### Search over strain along [010] under uniaxial stress for a prescribed volume per atom of LaScHf2O7 (C2)

This section describes a search for the strain along [010] under uniaxial stress at which the calculated volume per atom of LaScHf2O7 (C2) equals 15.47 Å³ within 0.02 Å³. All runs used PBEsol as implemented in VASP. Runs are available at -0.8, 0, +0.8 and +1.6 % and at no other settings.

At −0.8 %, the calculated value is 15.42 Å³. Because stretching a crystal usually gives it more volume, a result that is too low points towards 0 %. The calculation at that setting gives 15.50 Å³. Settings −0.8 % and 0 % are adjacent among those available, and the target of 15.47 Å³ lies between their results, yet neither result falls within the tolerance. The closer of the two is 0 %, with 15.50 Å³. A linear interpolation between the two results reaches the target at about −0.30 %.